The aim is to find, among 12 crystals of space group R3 that contain oxygen, a crystal whose elastic constant C33 is 181.1 GPa to within 5.0 GPa. Each candidate is calculated in turn with SevenNet-l3i5+D3(BJ) using SevenNet.

Earlier calculations already give the mean nearest-neighbour distance for every candidate, as listed here:

| candidate | mean nearest-neighbour distance (Å) |
|---|---|
| HfZn2SnO6 | 2.01 |
| Y2AlGa3In2O12 | 2.03 |
| ScGa2InO6 | 1.98 |
| ScGaIn2O6 | 2.04 |
| La5AlO9 | 2.17 |
| MgHf2CdO6 | 2.07 |
| Na2NbBiO6 | 2.07 |
| Zn2GeSnO6 | 1.95 |
| La2YScO6 | 2.18 |
| LaY2ScO6 | 2.18 |
| TiZn2PbO6 | 1.98 |
| Zn2SiSnO6 | 1.88 |

For crystals of space group R3 that contain oxygen, earlier results show that the elastic constant C33 is mostly lower where the mean nearest-neighbour distance is larger, so the search follows that trend. Starting with LaY2ScO6, the calculation gives 146.4 GPa. That is too low, so the next candidate should have a mean nearest-neighbour distance that is smaller: MgHf2CdO6, with 2.07 Å. It gives 179.5 GPa. This is the crystal we were looking for, so the search stops here.